Calculations with rev-vdW-DF2 (VASP 6.6.1) were used to establish which share of Pb replaced by Mg brings the volume per atom of PbO (P4/nmm) to 19.44 Å³, with a tolerance of 0.20 Å³. Runs are restricted to 0, 25, 50, 75 and 100 %.

The search begins at 100 %, where the result is 16.06 Å³. At the outermost setting the value already fell short of the target, which leaves settings on one side only. Of these, 75 % is run next, with a result of 17.21 Å³. Joining the last two runs by a straight line gives an estimate of about 27 %, and the closest setting that can be used, 25 %, gives 19.48 Å³. This lies within the tolerance, so the search ends here.